The aim here is to find the biaxial strain in its plane at which the maximum zone-centre phonon frequency without LO shift of MoS2 (single layer) reaches 440.06 cm⁻¹, within 0.90 cm⁻¹. This is done with calculations using PBE in VASP. Only a fixed set of settings is available for the runs, namely 0, +1.2, +2.4 and +3.6 %.

A first run is made at 0 %, and it gives 458.84 cm⁻¹. Since the first result was too high and it came from the setting at the very end of the range, the search had to move in the only direction left. This led to +2.4 %, which gave 446.73 cm⁻¹. From the last two runs, a straight line would reach the target near +3.7 %. Since the nearest available setting is +3.6 %, the next run uses it and gives 440.07 cm⁻¹. Since this lies within the tolerance, no further runs are needed.

All of these runs are collected in the following table, in the order they were carried out.

| strain (%) | max. phonon at Γ, no LO shift (cm⁻¹) |
|---|---|
| 0 | 458.84 |
| 2.4 | 446.73 |
| 3.6 | 440.07 |